This search looks for the number of layers at which the minimum direct gap of MoSeS (Pnma) equals 1.44 eV within 0.01 eV. Each run is an rVV10 calculation in the unnamed code. In this workflow I am limited to the settings 1, 2, 3 and 4 layers.

I start at 1 layer, which gives 1.50 eV. Because the first run, at the end of the range, gave a value that was too high, I could only move in one direction. I chose 2 layers and obtained 1.44 eV. The value is within the tolerance, which completes the search in two runs.